# The share of Tl replaced by K at which TlBiS2 (R-3m) reaches a given lattice parameter a

The task here is to find the share of Tl replaced by K at which the lattice parameter a of TlBiS2 (R-3m) comes to 4.1746 Å, within 0.0020 Å. We answer it by calculation with MACE-MPA-0 in MACE. For this question the available settings are 0, 33.3, 66.7 and 100 %, and the answer must be drawn from among them.

The search starts at 66.7 %, where the calculation gives 4.1699 Å. Too low, then. To learn which way the value moves, a second run is made at 33.3 %, yielding 4.1631 Å.

A linear estimate from the last two runs places the target near 90 %. We take the nearest available setting, 100 %, and obtain 4.1776 Å. No available setting reaches 4.1746 Å within the tolerance. The target lies between the results for the neighbouring settings 66.7 % and 100 %, but neither result is close enough. The closer of the two is 100 %, with 4.1776 Å. A straight line between the two results reaches the target at about 87 %.